Finding the strain along [010] under uniaxial stress that gives HfO2 (P2_1/c) a prescribed uniaxial stress

The question to be answered is at which strain along [010] under uniaxial stress the uniaxial stress of HfO2 (P2_1/c) reaches 4.20 GPa, within 0.70 GPa. It is answered by calculations with PET-OMAD-S in UPET 0.3.1. The settings at which a calculation may be performed are restricted to -3, -1.5, +1.5 and +3 %.

A starting value of −6.85 GPa is obtained at −3 %.

It is known that more stretching needs more tensile stress. With the current value too low, the setting is therefore moved to +1.5 %, and 3.76 GPa is obtained.

The target of 4.20 GPa is thus met within the tolerance, and the search is complete after two runs.